Screening yttrium-doped crystals that contain oxygen for a target gap between filled and empty levels

This search goes through 9 yttrium-doped crystals that contain oxygen, calculating the gap between filled and empty levels of each in turn with PBEsol in GPAW 26.7.0, until one reaches 2.851 eV within 0.100 eV.

The change in volume per atom of each candidate is known from earlier calculations, as listed below.

| candidate | crystal structure | defect | change in volume (%) |
|---|---|---|---|
| ZnCdO2 | P3m1 | Y-doped, cell of 36 atoms | 2.5 |
| ZrO2 | Ccce | Y-doped, +2% biaxial strain in the (110) plane, cell of 24 atoms | 0.8 |
| Zr3GeO8 | I-42m | Y-doped, cell of 24 atoms | 2.7 |
| Zr3HfO8 | Pmm2 | Y-doped, cell of 24 atoms | 2.1 |
| LaCuO2 | R-3m | Y-doped, cell of 32 atoms | -2.0 |
| Ba2H3NO6 | P-62m | Y-doped, cell of 24 atoms | -9.9 |
| LaCO | C2/m | Y-doped, cell of 24 atoms | -2.4 |
| La2SO2 | P-3m1 | Y-doped, cell of 30 atoms | -1.4 |
| La2O3 | P-3m1 | Y-doped, cell of 30 atoms | -1.5 |

Guiding the choice is a trend from earlier results for yttrium-doped crystals that contain oxygen: those with a larger change in volume per atom mostly have a smaller gap between filled and empty levels.

1. First up: Y-doped LaCuO2, with a gap between filled and empty levels of 2.369 eV.
2. Too low. Turning to a smaller change in volume per atom, the next candidate is Y-doped LaCO (-2.4 %), which gives 2.829 eV.

The search ends here, after two runs: this crystal meets the target, 2.851 eV.